### Finding the pressure that gives MgNi3C (Pm-3m) a chosen mean nearest-neighbour distance

At which pressure does the mean nearest-neighbour distance of MgNi3C (Pm-3m) reach 2.0237 Å, to within 0.0020 Å? Calculations with PBEsol in the unnamed code answer the question. The available runs cover 0, 3, 6 and 12 GPa and nothing in between.

Starting from 0 GPa, the calculation gives 2.0423 Å. So far the result is too high, and pressure usually brings the atoms closer together. That points the search toward 3 GPa, where the value becomes 2.0321 Å. The last two results, joined by a straight line, suggest about 5.5 GPa. At 6 GPa, the nearest setting on offer, the value is 2.0225 Å. With the target reached within the tolerance, no further runs are needed. In total the search took three runs.